There are 8 candidates, all crystals of three elements. The goal is a minimum direct gap of 0.529 eV, with a tolerance of 0.100 eV. Calculations use LDA in GPAW, one crystal at a time. Structure relaxation used a different method: PBE.

Below, each candidate appears with its known mean atomic mass.

| candidate | structure | mean atomic mass (u) |
|---|---|---|
| TiCoSb | half-Heusler | 76.2 |
| Mg4Te3Se | P3m1 | 69.9 |
| Hf2GeO6 | C222 | 58.4 |
| ScTaO4 | P-4m2 | 48.3 |
| Ge2Bi2Te5 | Cm | 133.5 |
| SnSiO4 | C2 | 35.1 |
| LiTaO3 | Cmcm | 47.2 |
| Pb2Br2O | Cmmm | 118.0 |

Earlier results cover crystals of three elements. In these, the minimum direct gap is mostly smaller where the mean atomic mass is higher. The search uses this as a guide. First up: TiCoSb, with a calculated minimum direct gap of 1.703 eV. The result is too high. Next is Pb2Br2O, with a higher mean atomic mass (118.0 u). It gives 1.500 eV. Too high. Ge2Bi2Te5, with a higher mean atomic mass of 133.5 u, comes next. It yields 0.339 eV. The search is complete, with three runs made in total. It did not find the wanted crystal. Its mean atomic mass should be between 118.0 u and 133.5 u, judging by the results and the search rule. The untried candidates all lie outside that range. Ge2Bi2Te5's result of 0.339 eV was the closest.